Calculations with PBEsol (VASP) are used to find the pressure that brings the lattice parameter a of CoRhAs (P-62m) to 6.2700 Å, within 0.0020 Å. Calculations are available only at the following settings: 0, 2, 4 and 6 GPa.

Starting at 0 GPa, the calculation returns 6.2843 Å. The result so far is too high. Given that pressure usually shortens the lattice parameters, 2 GPa is chosen next and yields 6.2705 Å. The target of 6.2700 Å is thus reached within tolerance after two runs.